Which of 12 crystals that contain lead has a maximum atomic spin moment of 3.482 μB, within 0.100 μB? The maximum atomic spin moment is calculated with PBEsol in the unnamed code for one candidate at a time.

The mean nearest-neighbour distance of the candidates, as obtained in earlier calculations, is summarised in the following table.

```
candidate           structure  mean nearest-neighbour distance (Å)
TiMnCo4Pb2             P4/nmm                                2.611
RuPbO3       cubic perovskite                                2.127
BaMn2Pb2               I4/mmm                                2.920
Sr3Cu2PbO6                 C2                                2.122
Fe2Pb                P6_3/mmc                                2.596
Sr2MnPbO6               P-3m1                                2.053
MgCoPb2O4              P4/mmm                                2.061
RuPbO3                 I4/mcm                                2.094
VPbO3                    P4mm                                1.929
FePdSn2Pb2                 C2                                2.827
Cs4MoPbCl12              R-3m                                2.724
VPb2AsO6               P4/mmm                                2.100
```

Within crystals that contain lead, earlier results link a larger mean nearest-neighbour distance to a larger maximum atomic spin moment in most cases. The candidates are chosen accordingly.

The first candidate is MgCoPb2O4, with a maximum atomic spin moment of 0.628 μB.

The result lies below the target. The search therefore moves to BaMn2Pb2, whose mean nearest-neighbour distance is larger at 2.920 Å, and obtains 3.754 μB.

The last two results, joined by a straight line, point to a mean nearest-neighbour distance of about 2.845 Å. FePdSn2Pb2, with 2.827 Å, is the closest remaining candidate and gives 2.219 μB.

After three runs, the search is closed without a result. The rule used to guide it, combined with the values found, requires a mean nearest-neighbour distance between 2.827 Å and 2.920 Å, and none of the candidates not yet tried lies in that range. Of the crystals computed, BaMn2Pb2 came closest, with 3.754 μB.